I wanted to find the pressure at which AlInCdO4 (R3m) has a density of 5.924 g/cm³, give or take 0.010 g/cm³, and used PBE in SIESTA to get there. I can only run the calculations at 0, 1.5, 3, 4.5 and 6 GPa, so the answer has to come from one of those settings.

First I tried 4.5 GPa. That gives 6.045 g/cm³.
So far the value is too high. We know that pressure raises the density, so the next setting I tried was 1.5 GPa. It gave 5.931 g/cm³.
That is within the tolerance, so I stopped there.